**A screen of crystals of space group R3m for a chosen minimum direct gap**

The goal is a minimum direct gap of 4.64 eV, within 0.10 eV, among 13 crystals of space group R3m. Each candidate is calculated in turn, using PBEsol in SIESTA 5.4.2. Earlier calculations give the mean nearest-neighbour distance of each candidate, listed below.

| candidate | mean nearest-neighbour distance (Å) |
|---|---|
| B5As4P | 2.043 |
| MgGeSeS | 2.694 |
| Cd2SnPb2S5 | 2.825 |
| Cd2TeSe | 2.697 |
| CdS | 2.527 |
| NaCNO | 1.525 |
| MgSc2O4 | 2.020 |
| NaBiTeSe | 3.026 |
| Zn3Cd2Te3Se2 | 2.628 |
| CdTe | 2.816 |
| CdSe | 2.643 |
| AlIn6As2P5 | 2.543 |
| K2TaNbO6 | 2.116 |

Among crystals of space group R3m, a larger mean nearest-neighbour distance has mostly gone with a smaller minimum direct gap in earlier results, and the search uses this as a guide.

For CdSe, the first candidate, the result is 0.64 eV. Since the result falls short, the next pick has a smaller mean nearest-neighbour distance: MgSc2O4 at 2.020 Å, yielding 3.30 eV. With the result too low, we turn to NaCNO, which has a smaller mean nearest-neighbour distance (1.525 Å). Result: 4.61 eV. With this result, the crystal that was looked for is found after three runs.